Finding the biaxial strain in the (0001) plane that gives Ti2PBr (P-6m2) a chosen volume per atom

The question here is at which biaxial strain in the (0001) plane the volume per atom of Ti2PBr (P-6m2) reaches 16.87 Å³, within 0.04 Å³. We answer it with PBE calculations in GPAW 26.7.0. The list of possible settings is short: -1, 0, +1 and +2 %. Nothing outside that list can be run.

The first run is at 0 %, and it gives 17.14 Å³. The value so far is too high. We know that stretching a crystal usually gives it more volume, so the next setting should be on the side this points to. That is -1 %, and it gives 16.89 Å³. That is within the tolerance, and the search stops after two runs.